At which biaxial strain in the (001) plane does the band gap of Mg2TiO4 (P4_122) reach 3.930 eV, within 0.007 eV? r2SCAN calculations in VASP 6.6.1 answer this. All crystal structures had been relaxed with LDA before these calculations. No setting other than -4.5, -3, -1.5 and 0 % can be run.

A first calculation at 0 % yields 4.067 eV.

The first run used an end setting of the range and its result was too high, so only settings on one side remain. The next is -1.5 %, which gives 4.050 eV.

The step was in the right direction but fell short. Continuing to -3 % gives 3.999 eV.

From a straight line through the last two points, the target lies at about -5.0 %. At -4.5 %, the nearest available setting, the run gives 3.930 eV.

That meets the target 3.930 eV within the tolerance. Search complete after four runs.

The table lists all runs described above in the order in which they were made.

| strain (%) | band gap (eV) |
|---|---|
| 0 | 4.067 |
| -1.5 | 4.050 |
| -3 | 3.999 |
| -4.5 | 3.930 |